Dependence of the mean nearest-neighbour distance of NbWAsP3 (Cm) on the pressure

I looked for the pressure at which the mean nearest-neighbour distance of NbWAsP3 (Cm) reaches 2.4307 Å, within 0.0040 Å, by calculating it with PBEsol in VASP. Only 0, 4, 8 and 16 GPa can be used as settings.

Starting at 0 GPa, I obtain 2.4385 Å. I found the value to be too high. As pressure usually brings the atoms closer together, the next setting to try was 4 GPa, and it gave 2.4208 Å. No available setting meets the tolerance. The target of 2.4307 Å lies between the results for 0 GPa and 4 GPa, which are neighbouring settings, but neither is close enough. The closer of the two is 0 GPa, with 2.4385 Å. A straight line between the two results reaches the target at about 1.8 GPa.